# Finding the biaxial strain in the (001) plane that gives H2C7S6 (P-1) a chosen band gap

Using LDA in Quantum ESPRESSO, we search for the biaxial strain in the (001) plane at which the band gap of H2C7S6 (P-1) equals 0.82 eV, give or take 0.01 eV. Note for reference: the atomic positions and cells were relaxed with r2SCAN+D3(BJ) before these calculations were run. Since calculations could be done at -3, -2, -1 and 0 % only, the question must be answered among these values.

We begin at 0 % and obtain 0.91 eV. Starting from the end of the range gave a value that was too high. That leaves settings on one side only. With -2 % the result is 0.88 eV.

That was in the right direction but fell short, so the next run is at -3 %, further along, which gives 0.82 eV. We have thus reached 0.82 eV within the tolerance, and the search finishes here.